The aim is to find the biaxial strain in the (010) plane that brings the maximum atomic spin moment of NaScMn4As4 (C2/m) to 1.997 μB, to within 0.007 μB. Each run is a calculation with PBE in SIESTA. Before these calculations, the structures were relaxed with a different method, PBEsol. Calculations are available only at -1, 0, +1 and +2 %.

The search begins at 0 %, which gives 1.974 μB.

The value is too low, and a single run does not tell which direction to take, so a second run follows at +2 %, giving 2.032 μB.

The last two runs, joined by a straight line, point to about +0.8 %. The nearest setting on offer is +1 %. It gives 2.011 μB.

No available setting meets the target of 1.997 μB. Its value lies between the results for the neighbouring settings 0 % and +1 %, but both miss the tolerance. The nearest is +1 %, at 2.011 μB, and a linear interpolation places the target at about +0.6 %.